### Matching a target mean nearest-neighbour distance of Ti (P6/mmm) through adjustment of the biaxial strain in the (0001) plane

This section seeks the biaxial strain in the (0001) plane for which Ti (P6/mmm) attains a mean nearest-neighbour distance of 2.664 Å, allowing a deviation of 0.001 Å. The mean nearest-neighbour distance is calculated with PBEsol using the unnamed code. Runs were possible at -1.5, -1, -0.5 and 0 % only, and the discussion below is confined to these settings.

A first run is made at 0 %, yielding 2.671 Å.

At -0.5 %, the calculation gives 2.664 Å. This setting was selected because the preceding value was too high and because stretching a crystal usually moves its atoms apart.

This is sufficiently close to the target value of 2.664 Å, and the search ends here.